**Finding the biaxial strain in the (001) plane that gives GaInAsN (Pm) a chosen volume per atom**

For GaInAsN (Pm), we search for the biaxial strain in the (001) plane that brings the volume per atom to 19.713 Å³, allowing a deviation of 0.020 Å³. All runs use MACE-MPA-0 in MACE. Only the following settings are available for runs: -0.5, 0, +0.5 and +1 %.

A first calculation at -0.5 % yields 19.342 Å³. Here stretching a crystal usually gives it more volume. With the value so far too low, that places the next run at +0.5 %, and the result there is 19.580 Å³. If the value changes linearly, the target lies at about +1.06 %. So we take +1 %, the nearest setting, and find 19.703 Å³. This result is close enough to the target of 19.713 Å³, and we stop here after three runs.